At what pressure does NbBr2Cl2 (Cm) get a minimum direct gap of 1.11 eV, within 0.01 eV? Calculations with r2SCAN in Quantum ESPRESSO answer that. Before these runs, all structures were relaxed with PBE+D3(BJ). Settings other than 0, 1.5, 3 and 6 GPa could not be run, so only those values are covered.

The first run, at 0 GPa, gives 1.15 eV. With the first run at the end of the range already too high, the search could only move one way. Running 3 GPa gave 1.07 eV. Based on a straight line through the previous two runs, about 1.5 GPa should do it. Running at 1.5 GPa, the nearest option, gives 1.11 eV. With that, the target is met within tolerance and no further runs are needed.